### Sb2Te (P-3m1): search over biaxial strain in the (0001) plane for a target density

The question was at which biaxial strain in the (0001) plane the density of Sb2Te (P-3m1) came to 6.66 g/cm³, within 0.01 g/cm³. This was answered by PBE+D3(BJ) calculations in VASP. We could run the calculations at -1, -0.5, 0, +0.5 and +1 %, and at no other settings.

First run at -0.5 %: 6.72 g/cm³. Since the value was too high and stretching a crystal usually lowers its density, the setting was moved to 0 %. That run gave 6.69 g/cm³. A linear estimate placed the target at about +0.50 %. The run was made at +0.5 % instead, as the nearest possible setting, and gave 6.66 g/cm³. This result was close enough to the target of 6.66 g/cm³, within the tolerance, and the search was finished.